Finding the biaxial strain in the (001) plane that gives NaBiBr2F2 (P4mm) the wanted band gap

We want the biaxial strain in the (001) plane at which NaBiBr2F2 (P4mm) has a band gap of 1.639 eV, within 0.020 eV. The calculations for this are done with WC in FLEUR. Keep in mind that the structures were first relaxed with PBE, and only then were the values calculated with another method. Only the settings -1, 0, +1 and +2 % can be used for the runs, so we have to pick from this list.

Our first run is at 0 %. It gives 1.458 eV. That is too low, and one run alone does not tell us which way to go, so we make a second run at +1 %. It gives 1.556 eV. The linear estimate from the last two runs is about +1.8 %. The closest setting we can use is +2 %, which gives 1.636 eV. We have hit the target of 1.639 eV closely enough, so no more runs are needed. In total the search took three runs.